# Which biaxial strain in the (001) plane brings BaS (rock salt) to the target volume per atom?

This part looks for the biaxial strain in the (001) plane that gives BaS (rock salt) a volume per atom of 34.16 Å³, within 0.04 Å³. All runs use SevenNet-l3i5 in SevenNet. The settings we can compute are limited to 0, +0.5, +1 and +1.5 %.

The starting point is 0 %, with a result of 33.66 Å³.

So far the result is too low. We know that stretching a crystal usually gives it more volume, and that points the search toward +1 %. The run with +1 % gave 34.16 Å³. We have our answer: +1 %, with a result of 34.16 Å³. That took two runs.